At what biaxial strain in the (001) plane does the band gap of GaN (zinc blende) reach 1.660 eV, within 0.020 eV? Calculations with LDA (VWN) in FLEUR answer this. The geometries come from an earlier relaxation with PBEsol. The choice of setting is limited to 0, +1, +2 and +3 %.

At +2 %, the result is 1.539 eV. The value is too low, and one point gives no direction. A second run at +1 % gives 1.655 eV. This is within the tolerance. The search ends.